### Selection of a crystal from films that contain ruthenium for a set density of states near the Fermi level

Among 15 films that contain ruthenium, a crystal with a density of states near the Fermi level of 1.063 states/eV per atom, to within 0.030 states/eV per atom, was sought. Candidates were calculated one after another with PBEsol, using CP2K 2026.2. The following table records the mean nearest-neighbour distance of the candidates, taken from calculations made earlier.

| candidate | crystal structure | film | mean nearest-neighbour distance (Å) |
|---|---|---|---|
| Cu2Ru3(111) | – | 11 Å, Cu at the surface | 2.6299 |
| IrRuSi2(110) | – | 15 Å, Ru at the surface | 2.4724 |
| Pd2Ir7Ru5Si14(110) | – | 15 Å, Pd at the surface | 2.4812 |
| Ni2Ir7Ru5Si14(110) | – | 15 Å, Ni at the surface | 2.4549 |
| TaVRu2(110) | P4/mmm | 4.1 Å | 2.5217 |
| VRuO4(010) | Cmmm | 13.1 Å | 1.8559 |
| RuO2(100) | P4_2/mnm | 4.5 Å | 1.8997 |
| RuWO4(100) | Cmmm | 10.2 Å | 1.9132 |
| Ru2SiGe(010) | Pmn2_1 | 11.7 Å | 2.4524 |
| PdRu(0001) | – | 9 Å, Pd at the surface | 2.6311 |
| TiNbRu2(110) | Heusler | 4.4 Å | 2.5396 |
| IrRu2(10-10) | – | 7 Å, Ir at the surface | 2.6134 |
| TaAlRu2(110) | P4/mmm | 6.5 Å | 2.5912 |
| Rh2Ru3(111) | – | 11 Å, Rh at the surface | 2.6451 |
| RuB2(100) | Pmmn | 7.1 Å | 1.8879 |

Among films that contain ruthenium, a larger mean nearest-neighbour distance had been found mostly to go with a higher density of states near the Fermi level in earlier results. The search made use of this trend.

The first candidate was Cu2Ru3(111), whose density of states near the Fermi level came out as 0.916 states/eV per atom.

Being too low, the result led to the choice of Rh2Ru3(111), a crystal with a larger mean nearest-neighbour distance of 2.6451 Å, which yielded 1.301 states/eV per atom.

Being too high, the result led to the choice of PdRu(0001), a crystal with a smaller mean nearest-neighbour distance of 2.6311 Å, which yielded 1.073 states/eV per atom.

The crystal was therefore the one sought, and the search concluded.